**Finding the pressure that gives SnSiO4 (Pmmm) a chosen minimum direct gap**

The pressure is adjusted until the minimum direct gap of SnSiO4 (Pmmm) lies within 0.1 eV of 3.1 eV. Each run uses r2SCAN as implemented in VASP 6.6.1. Each crystal structure had first been relaxed using PBE. The calculations are available only at the following settings: 0, 5, 10 and 20 GPa.

At 0 GPa, the result is 2.1 eV.

The first run was made at an extreme setting. Its result was too low. This left only the settings on one side as candidates. The next choice was 10 GPa, which gave 2.7 eV.

A linear estimate from the last two results points to about 16.7 GPa. The run at 20 GPa, the closest available setting, gives 3.1 eV.

This result lies within the tolerance, so the search ends here.